At which strain along [001] under uniaxial stress does the transverse strain of WMoO6 (P2_1/m) equal 0.375 %, within 0.070 %? Calculations with PBE in VASP settle it. The search is limited to -3, -1.5, +1.5 and +3 %. Runs cannot be made at any other setting.

The search starts at +1.5 %. The result is −0.317 %. So far the result is too low. Since a crystal that is stretched in one direction usually shrinks across it, the search moves to −3 %. That run gives 0.852 %. A linear estimate from the last two runs points to about −1.2 %. The closest setting that can be used is −1.5 %. The result there is 0.389 %. This lies within the tolerance. The search took three runs.